Screening minimum direct gaps of crystals of two elements

Goal: find, among 15 crystals of two elements, a crystal whose minimum direct gap is 0.937 eV within 0.200 eV. Calculations use PBE in GPAW 26.7.0, one candidate at a time. For the structures, a prior PBEsol relaxation was used. Known mean atomic mass for all candidates:

<table>
<tr><th>candidate</th><th>mean atomic mass (u)</th></tr>
<tr><td>Si7Ge (Amm2)</td><td>33.7</td></tr>
<tr><td>NaC (I4_1/acd)</td><td>17.5</td></tr>
<tr><td>CaH2 (Pnma)</td><td>14.0</td></tr>
<tr><td>K2S3 (Pnma)</td><td>34.9</td></tr>
<tr><td>ZnSe2 (Pa-3)</td><td>74.4</td></tr>
<tr><td>TiO2 (P4_2/nmc)</td><td>26.6</td></tr>
<tr><td>GeSe (R3m)</td><td>75.8</td></tr>
<tr><td>Si5Ge (Imm2)</td><td>35.5</td></tr>
<tr><td>GeO2 (C222_1)</td><td>34.9</td></tr>
<tr><td>Sn2S3 (Pnma)</td><td>66.7</td></tr>
<tr><td>Li2O (antifluorite)</td><td>10.0</td></tr>
<tr><td>WO3 (P4/nmm)</td><td>58.0</td></tr>
<tr><td>BeO (wurtzite)</td><td>12.5</td></tr>
<tr><td>Ag2S (Pn-3m)</td><td>82.6</td></tr>
<tr><td>CdF2 (rutile)</td><td>50.1</td></tr>
</table>

For crystals of two elements, past results show a higher mean atomic mass usually together with a smaller minimum direct gap. Candidates are picked accordingly.

First candidate: NaC, with a minimum direct gap of 3.512 eV. Too high. Next is CdF2, which has a higher mean atomic mass (50.1 u), giving 2.861 eV. The result lies above the target, so the search moves to a higher mean atomic mass. ZnSe2, at 74.4 u, gives 0.898 eV. Close enough to 0.937 eV. This crystal is the one, found after three runs.